## Searching crystals of space group R32 for a wanted value of mean nearest-neighbour distance

The target was a mean nearest-neighbour distance of 1.92 Å, with a tolerance of 0.02 Å, and the candidates were 13 crystals of space group R32. Each run used PBE in CP2K 2026.2 and covered a single candidate.

The table below listed the candidates with their mean atomic mass, which was known before the search began.

| candidate | mean atomic mass (u) |
|---|---|
| SrTiAl2O6 | 29 |
| LuAlO3 | 50 |
| Ta3Nb3Ge2 | 121 |
| AlGaO3 | 29 |
| Cr3Mo3Si2 | 63 |
| AlBiO3 | 57 |
| LiTa2AgO6 | 57 |
| AlInO3 | 38 |
| KLiNb2O6 | 33 |
| Ta3P2C | 103 |
| YAl2InO6 | 35 |
| KLiTa2O6 | 50 |
| Ta3CN2 | 97 |

Earlier data on crystals of space group R32 showed a higher mean atomic mass mostly paired with a larger mean nearest-neighbour distance. The next candidate was chosen with this in mind. We began with KLiTa2O6 and obtained 2.09 Å. Since the last result was too high, a candidate with a lower mean atomic mass was taken. For SrTiAl2O6 (29 u), 1.92 Å was obtained. The value was close enough to 1.92 Å, and the search stopped with this crystal.